## Selecting a crystal with a set Debye temperature from crystals of space group P-4m2

Task: find which of 10 crystals of space group P-4m2 has a Debye temperature of 814.14 K, within 10.00 K. The Debye temperature is calculated for one candidate at a time with PBEsol in VASP 6.6.1.

The mean atomic mass is available for all candidates beforehand:

```
candidate   mean atomic mass (u)
Li2Al2SiGe                 28.09
Li2Zn2SbP                  49.56
GaAlP2                     39.66
Al2CO                      20.49
MnBeSe2                    55.47
NaLiHgTe2                  97.14
Al3CuAs2S2                 44.81
Al4AsP3                    34.47
CuInS2                     60.62
Ga3CuP2S2                  49.85
```

In earlier results on crystals of space group P-4m2, mean atomic masses and Debye temperatures mostly move in opposite directions, a higher mean atomic mass going with a lower Debye temperature. The search relies on this.

First, NaLiHgTe2 is calculated. Its Debye temperature is 156.72 K. This is too low, so the next candidate has a lower mean atomic mass: Al2CO, with 20.49 u. It gives 812.70 K. With this crystal the target 814.14 K is met, and the search ends after two runs.